At what thickness of a film with (11-20) faces does Al2O3 (R3m) have an ionisation energy of 6.44 eV, to within 0.01 eV? I find out with calculations in Quantum ESPRESSO, using PBEsol. Calculations can be done at 4.5, 6, 7.6 and 9.1 Å and at no other settings.

At 6 Å the result is 6.72 eV. Too high. To find the direction I need a second point, and at 9.1 Å I obtain 6.74 eV. The direction was wrong. At 4.5 Å, on the opposite side, the result is 6.44 eV. This is within the tolerance, so I stop here.